The study seeks the pressure at which MgAg (CsCl type) has a Drude plasma energy of 8.67 eV, within 0.02 eV. We run PBE+D4 in VASP to find it. Runs are available at 0, 5, 10 and 15 GPa and at no other setting.

We start at 15 GPa and obtain 8.93 eV.
The opening run at the edge of the range returns a value above the target. That leaves settings on one side only, and 5 GPa comes next, with a result of 8.66 eV.
That meets the target of 8.67 eV within the tolerance, and the search stops after two runs.
Exactly 8.67 eV would follow, by interpolation between the runs, at about 5.37 GPa.